**The band gap as a search criterion across films that contain magnesium**

This search covers 12 films that contain magnesium. We seek a band gap of 1.730 eV within 0.100 eV. Each candidate is calculated in turn with PBEsol in VASP.

The table lists the mean nearest-neighbour distance of each candidate, taken from earlier calculations.

| candidate | crystal structure | film | mean nearest-neighbour distance (Å) |
|---|---|---|---|
| MgZn2Te2Se(100) | Imm2 | 6.4 Å | 2.53 |
| MgPbS2(010) | Pmmn | 8.5 Å | 2.64 |
| MgCuSb(110) | half-Heusler | 4.4 Å | 2.55 |
| Mg2Sn(110) | antifluorite | 9.5 Å | 2.88 |
| Mg3HgSe2S2(11-20) | P3m1 | 10.4 Å | 2.47 |
| MgCd2Te3(010) | Imm2 | 13.7 Å | 2.77 |
| Mg3Pd(111) | Cu3Au type | 4.8 Å | 2.72 |
| LaMg2TaO6(11-20) | R-3 | 11.1 Å | 2.01 |
| Mg2ScAg3(110) | – | 7 Å, Mg at the surface | 2.82 |
| MgCdTe2(11-20) | P3m1 | 4.6 Å | 2.74 |
| MgGeO2(001) | Pnma | 5.0 Å | 1.88 |
| MgIn(110) | P4/mmm | 9.1 Å | 3.15 |

For films that contain magnesium, mean nearest-neighbour distance and band gap mostly move in opposite directions in earlier results. A larger mean nearest-neighbour distance therefore suggests a smaller band gap. First, MgCd2Te3(010): the band gap is 1.588 eV. Since the value is too low, we try Mg3Pd(111). Its mean nearest-neighbour distance of 2.72 Å is smaller. The result is 0.000 eV. For Mg3Pd(111), the value went the wrong way. The mean nearest-neighbour distance alone does not decide the result. We continue. Since the value is too low, we try LaMg2TaO6(11-20). Its mean nearest-neighbour distance of 2.01 Å is smaller. The result is 3.798 eV. A linear estimate from the last two results points to a mean nearest-neighbour distance near 2.40 Å. The closest remaining candidate is Mg3HgSe2S2(11-20) (2.47 Å). Its result is 1.759 eV. The tolerance is met. The search is complete after four runs.